**Searching single layers for a wanted electron affinity**

The goal is to find, among 12 single layers, one with an electron affinity of 1.369 eV to within 0.200 eV. We compute the electron affinity candidate by candidate, using revPBE in SIESTA.

Earlier calculations have the band gap for all the candidates, listed below.

```
candidate  band gap (eV)
ZrIN                0.72
MoTe2               0.97
MoO2                0.90
Ge2AsP              1.59
MoSe2               1.36
PbO                 2.43
AlN                 3.14
WMoS4               1.60
BN                  4.54
CoCl2               0.37
WMoO4               1.10
MoS2                1.53
```

So for single layers, earlier results say the band gap and the electron affinity mostly move in opposite directions. A larger band gap tends to mean a smaller electron affinity, and we pick on that basis.

First up is AlN, at 2.232 eV. The value is too high. A crystal with a larger band gap is taken next, BN (4.54 eV), and gives 1.314 eV. So the search is over, since this crystal is the one being looked for.